### Dependence of the lattice parameter c of NaMgSb (P4/nmm) on the share of Na replaced by K

To determine the share of Na replaced by K at which NaMgSb (P4/nmm) attains a lattice parameter c of 7.94 Å, within 0.06 Å, a series of PBEsol calculations was carried out in VASP. Only the settings 0, 25, 75 and 100 % can be examined, as the runs are restricted to these values.

The first calculation, at 0 %, gives 7.64 Å.
With the first run placed at one end of the range of settings and its result too low, the remaining candidates all lay on one side, and the following run, at 75 %, gave 8.12 Å.
From the last two runs, a linear estimate puts the target at roughly 47 %. The closest setting that can be used is 25 %, where the value is 7.80 Å.
Although the target of 7.94 Å lies between the values obtained at the neighbouring settings 25 % and 75 %, neither value is within the tolerance, so the search found no setting. The nearest result, 7.80 Å, belongs to 25 %, and interpolating along a straight line gives about 47 % as the point where the target would be reached.